At which strain along [0001] under uniaxial stress does the volume per atom of Ru4Si3Ge (R3) reach 13.21 Å³, within 0.02 Å³? I answer this question with r2SCAN calculations in VASP. I can only run the calculation at the following settings: -2.4, -1.2, 0, +1.2 and +2.4 %.

The first run, at 0 %, gives 13.37 Å³.

My result is too high at this point. Since stretching a crystal usually gives it more volume, the next setting should be −2.4 %. It gives 13.20 Å³.

That is close enough to the target of 13.21 Å³, and I stop after two runs.